## Finding the pressure that gives Ga3InO6 (Cm) the wanted density

At which pressure does the density of Ga3InO6 (Cm) come to 6.45 g/cm³, within 0.02 g/cm³? We answer this with PBEsol calculations in VASP 6.6.1. The workflow supports runs at 0, 1.5, 3, 4.5 and 6 GPa and at no other settings.

We start at 6 GPa, which gives 6.61 g/cm³.

The value so far is too high. Since pressure raises the density, the next setting to try is 4.5 GPa, which gave 6.54 g/cm³.

From a straight line through the two latest points, the target should lie near 2.6 GPa. At 3 GPa, the nearest available setting, we get 6.48 g/cm³.

We are getting closer but have not reached the target yet, so we continue to 0 GPa, which gives 5.99 g/cm³.

Since the target falls between the runs at 0 GPa and 3 GPa, the next run is at 1.5 GPa, in between. That gives 6.40 g/cm³.

This one does not resolve. The target, 6.45 g/cm³, falls between the results for the neighbouring settings 1.5 GPa and 3 GPa, and both are outside the tolerance. 3 GPa is the closer of the two, giving 6.48 g/cm³. A straight-line estimate places the target at about 2.4 GPa.